The task is set for ZrWMo2Te6Se2 (Pm). At which pressure does its lattice parameter c come to 13.1573 Å, within 0.0700 Å? Calculations with r2SCAN+rVV10 in VASP are used to answer this. Only the settings 0, 2, 4 and 8 GPa are available for runs.

At 0 GPa, a first value of 14.0426 Å is obtained. The present value is too high. The side to search is set by a known relation: pressure usually shortens the lattice parameters. Accordingly 2 GPa is used. It yields 13.5973 Å.

A straight line through the last two results points to about 4.0 GPa. The closest available setting, 4 GPa, gives 13.3120 Å. The last change helped, but not enough. So the search goes further, to 8 GPa. There, 12.9863 Å is found. No setting meets the tolerance. The target of 13.1573 Å lies between the results of 4 GPa and 8 GPa, which are neighbours among the available settings. Neither result is close enough. The nearest is obtained with 4 GPa, at 13.3120 Å. A straight line between the two results reaches the target at about 5.9 GPa.